Sought: the biaxial strain in the (010) plane that brings the density of Ba2LaNbO6 (C2/m) to 5.95 g/cm³, within 0.01 g/cm³. Each run uses PET-OMat-S in UPET. Only the settings -1.5, -0.75, 0, +0.75 and +1.5 % are available for calculation, and no values in between can be run.

At 0 %, the first calculation gives 6.00 g/cm³. It is known that stretching a crystal usually lowers its density. Because the current value is too high, the next run used +1.5 % and obtained 5.90 g/cm³. By a straight line through the last two runs, the target lies at about +0.75 %. Taking the nearest setting, +0.75 %, the result is 5.95 g/cm³. Since the result is within the tolerance, the search ends.